### Search among crystals that contain magnesium for a target bulk modulus

I looked for a crystal among 11 crystals that contain magnesium with a bulk modulus of 107.2 GPa, within 5.0 GPa, calculating the bulk modulus for one candidate at a time with MACE-MPA-0 in MACE. The table below gives the formation energy of every candidate, taken from earlier calculations.

| candidate | structure | formation energy (eV/atom) |
|---|---|---|
| Mg4TeSe3 | R3m | −1.16 |
| Ca2MgGe2Pb | P-4m2 | −0.25 |
| Mg2Zn2SiSnO8 | Imm2 | −2.21 |
| Mg7Ta | Fm-3m | 0.20 |
| MgZn2CdTe4 | P3m1 | −0.58 |
| Mg4CdO5 | R-3m | −2.47 |
| Mg4SiSnO8 | P2/m | −2.56 |
| MgZn2HgS4 | P3m1 | −0.77 |
| Mg4ZnO5 | I4/mmm | −2.55 |
| Mg6Si2SO | C2/m | −0.68 |
| MgSnSeC | R3m | 0.28 |

Among crystals that contain magnesium, a higher formation energy has mostly gone with a lower bulk modulus in earlier results, and I chose candidates accordingly.

The first candidate is MgZn2CdTe4, whose bulk modulus comes out as 39.8 GPa. Because this is too low, I picked Mg2Zn2SiSnO8 next, with a lower formation energy (−2.21 eV/atom). The calculation yields 155.1 GPa. Since the result exceeds the target, the next candidate has a higher formation energy. I took Mg4TeSe3 (−1.16 eV/atom) and obtained 46.4 GPa. Based on the results so far and the rule that guided the search, the crystal I was looking for should have a formation energy between −2.21 eV/atom and −1.16 eV/atom. None of the candidates I had not yet tried falls in that range, so I ended the search after three runs. The closest result was that of Mg2Zn2SiSnO8, with 155.1 GPa.